For Mg3ZnO4 (R-3m), the biaxial strain in the (10-10) plane giving a band gap of 3.399 eV within 0.010 eV is located with optB88-vdW calculations in SIESTA. The settings available for runs are limited to -2.25, -1.5, -0.75 and 0 %.

The first run, at 0 %, gives 3.260 eV. The opening run at the outermost setting gave too low a value. The search was accordingly continued on the only side left, with −1.5 %, for which 3.392 eV was obtained. Since the target is reached within the tolerance, the search is complete.